There are 10 candidates, all of them crystals of space group P-43m that contain phosphorus. We want one with a transverse speed of sound of 4.50 km/s, accurate to 0.07 km/s. The calculations use PBEsol, run in Quantum ESPRESSO.

For each candidate, the mean nearest-neighbour distance is known from earlier work. We list them here.

| candidate | mean nearest-neighbour distance (Å) |
|---|---|
| Ga3BP4 | 2.151 |
| Li4Zn4PN3 | 2.177 |
| Al4SbP3 | 2.421 |
| Al3BP4 | 2.160 |
| Al4P3N | 2.121 |
| InB3P4 | 2.089 |
| Ga4SbP3 | 2.409 |
| Si3P4 | 2.275 |
| B4PN3 | 1.660 |
| In3BP4 | 2.228 |

We can use a trend found in earlier results for crystals of space group P-43m that contain phosphorus. In these crystals, the transverse speed of sound is mostly lower where the mean nearest-neighbour distance is larger. That guides our choice. Step 1: calculate In3BP4. The result is 2.94 km/s. This is too low. So we choose a crystal with a smaller mean nearest-neighbour distance: InB3P4, with 2.089 Å. It gives 4.55 km/s. That is close enough to 4.50 km/s. This crystal is our answer.